This search asks which thickness of a film with (110) faces gives AlN (zinc blende) an electron affinity of 2.68 eV, with a tolerance of 0.02 eV. The answer comes from a series of calculations with r2SCAN in VASP. Only 6.2, 9.3, 12.4 and 15.5 Å are available as settings for the runs, and any answer must be chosen from among them.

A first run at 12.4 Å gives us 2.59 eV. The value falls short of the target, but we need a second point to see the trend. At 15.5 Å we obtain 2.54 eV. The last step went the wrong way, so the next run is at 9.3 Å, on the other side. It gives 2.69 eV. This is close enough to 2.68 eV to count as a match, so no further runs are needed. In total we made three runs.